For MgZnAl4O8 (F-43m), I look for the biaxial strain in the (001) plane that brings the minimum direct gap to 4.251 eV, with a tolerance of 0.020 eV. Each run is a PBE calculation in CP2K. All structures come from an earlier relaxation with PBEsol. The settings at which I am able to carry out runs are 0, +1.2, +2.4 and +3.6 %.

A run at 0 % comes first, and it yields 4.438 eV. My first run used a setting at the end of the range, and its value came out too high. Only settings on one side remain, so I try +2.4 % next, which gives 4.206 eV. Somewhere between 0 % and +2.4 % the target must be reached, so I run +1.2 % next. The result is 4.318 eV. Between the neighbouring settings +1.2 % and +2.4 % the result passes 4.251 eV, but neither of them comes within the tolerance. Of the two, +2.4 % is closer, giving 4.206 eV. If I draw a straight line between them, it meets the target at roughly +1.9 %.

To close, I list the runs described above in the table below, kept in the order in which I ran them.

```json
[
  {"strain (%)": 0, "minimum direct gap (eV)": 4.438},
  {"strain (%)": 2.4, "minimum direct gap (eV)": 4.206},
  {"strain (%)": 1.2, "minimum direct gap (eV)": 4.318}
]
```